Among 16 crystals that contain tantalum, we seek one with a density of states near the Fermi level of 0.50 states/eV per atom, allowing a deviation of 0.05 states/eV per atom. Each candidate is calculated separately with PBEsol, using GPAW 26.7.0.

Earlier calculations supply the mean nearest-neighbour distance of the candidates, and the table below gathers these values.

| candidate | mean nearest-neighbour distance (Å) |
|---|---|
| Zr2TaC3 (I4/mmm) | 2.25 |
| TaNb3As2N2 (Cm) | 2.34 |
| Hf3TaC4 (Pm-3m) | 2.28 |
| TaWMoP3 (Amm2) | 2.46 |
| HfTaSi2Ge2 (C2) | 2.62 |
| TaCo4Mo (F-43m) | 2.46 |
| TiTaW6 (Pmmm) | 2.73 |
| TaVTe2 (R-3m) | 2.76 |
| TaNbP2 (P3m1) | 2.40 |
| TiTaPtRu (Pmmm) | 2.72 |
| TaMoN (P4/nmm) | 2.17 |
| Ta5Nb (P2/m) | 2.83 |
| TaNbW4 (F-43m) | 2.78 |
| LiTa3 (Pm-3n) | 2.64 |
| TaNb (Cmmm) | 2.84 |
| TaSiP (P4/nmm) | 2.54 |

For crystals that contain tantalum, earlier results show that the mean nearest-neighbour distance and the density of states near the Fermi level mostly rise together, with a larger mean nearest-neighbour distance usually meaning a higher density of states near the Fermi level. This pattern guided which candidates were tried. The search begins with TaMoN, and the calculation gives 0.25 states/eV per atom. To bring the value up, the search turns to Hf3TaC4, which has a larger mean nearest-neighbour distance of 2.28 Å. Its result is 0.19 states/eV per atom. The result for Hf3TaC4 moved away from the target, against the rule of thumb, which shows that the mean nearest-neighbour distance is not all that matters. The search continues from here. Being below the target, this calls for a larger mean nearest-neighbour distance. The next candidate is therefore TaNbP2, whose mean nearest-neighbour distance of 2.40 Å leads to 0.54 states/eV per atom. This crystal is the one that was looked for, and the search stopped here.